It is to be found which of 8 sheets that contain cadmium reaches an ionisation energy of 5.8 eV to within 0.1 eV. For this, PBE+D3(BJ) calculations in the unnamed code are run on one candidate at a time. For each candidate, the band gap has been determined in earlier calculations. These values are collected in the table below.

| candidate | form | band gap (eV) |
|---|---|---|
| ZnCd3Se4 | 5 layers | 0.9 |
| CdBr2 | parallel, Br over Cd | 3.1 |
| CaCdI4 | 4 layers | 2.4 |
| MgCdCl4 | 3 layers | 4.0 |
| CdMoTeO6 | single layer | 3.3 |
| CdCl2 | 5 layers | 3.6 |
| MgCdI4 | single layer | 2.3 |
| CaCdBr4 | 2 layers | 3.2 |

Among sheets that contain cadmium, a larger band gap has mostly been found together with a higher ionisation energy in earlier results. The choice of the next candidate is guided by this. A first calculation was made for CdCl2, giving 7.9 eV. The last result lies above the target, which points to a crystal with a smaller band gap. ZnCd3Se4, at 0.9 eV, produces 5.8 eV. This is the crystal that was looked for, and no further candidates are examined. In total, two runs were required.